# A search among crystals that contain silicon for a given mean nearest-neighbour distance

The goal is a mean nearest-neighbour distance of 2.0860 Å, within 0.0300 Å. We test 11 crystals that contain silicon one by one, using PBE in VASP. The table lists the mean atomic mass of each candidate, which is already known.

| candidate | structure | mean atomic mass (u) |
|---|---|---|
| TiSiN2 | R-3m | 26.0 |
| ZrTa2MoSi8 | C222 | 64.5 |
| CoPtSi2 | P2_1 | 77.5 |
| NiPtRu2Si4 | Pm | 71.0 |
| LaAu2Si2 | I4/mmm | 117.8 |
| Hf2Si4SnPbO16 | Imm2 | 43.8 |
| TiWSi4 | C2/m | 57.3 |
| Mg4ZrSiO8 | C2/m | 24.6 |
| AuPtSi2 | P2_1/m | 112.1 |
| La3Si2N3O4 | Immm | 48.2 |
| ZrSi2SnO8 | Cm | 32.8 |

The choice follows a trend from earlier results for crystals that contain silicon: where the mean atomic mass is higher, the mean nearest-neighbour distance is mostly larger.

First, AuPtSi2: the mean nearest-neighbour distance is 2.4046 Å.

Since the value is too high, we try CoPtSi2. Its mean atomic mass of 77.5 u is lower. The result is 2.3653 Å.

This is too high, so a crystal with a lower mean atomic mass is next: La3Si2N3O4, with 48.2 u. It gives 2.1016 Å.

This crystal is the one sought, and the search stops.